Goal: among 8 crystals of the CsCl type that contain gold, find one whose elastic constant C44 is 41.03 GPa, allowing 1.00 GPa either way. We run PBEsol in GPAW for one candidate at a time.

For each candidate, the formation energy is already known from earlier calculations:

\begin{tabular}{lr}
\hline
candidate & formation energy (eV/atom) \\
\hline
TiAu & -0.352 \\
CdAu & -0.202 \\
LaAu & -0.749 \\
LuAu & -0.877 \\
MnAu & 0.109 \\
LiAu & -0.500 \\
HfAu & -0.467 \\
MgAu & -0.620 \\
\hline
\end{tabular}

Earlier results for crystals of the CsCl type that contain gold show that those with a higher formation energy mostly have a higher elastic constant C44. We use that to pick the next candidate. The first candidate is LaAu, and its elastic constant C44 comes out as 21.58 GPa. That is too low, so we pick a crystal with a higher formation energy next: HfAu, whose formation energy is -0.467 eV/atom. It gives 41.71 GPa. This crystal meets the target of 41.03 GPa within the tolerance, and the search ends.